Search over share of Sc replaced by Ga for a prescribed electronic permittivity of ScAlN2 (R-3m)

At which share of Sc replaced by Ga does the electronic permittivity of ScAlN2 (R-3m) come to 6.99 within 0.08? This was determined from a series of PBEsol calculations performed with the unnamed code. Runs are available at 0, 33.3, 66.7 and 100 % and at no other settings.

Starting at 0 %, we obtain 8.06.

Since the first run was made at an extreme setting and the value obtained was too high, the remaining settings all lie on one side. Of these, 66.7 % is the next, and it gives 6.97.

This meets the target within the tolerance, and the search is therefore complete.

An interpolation of the results places the exact target of 6.99 at about 65.5 %.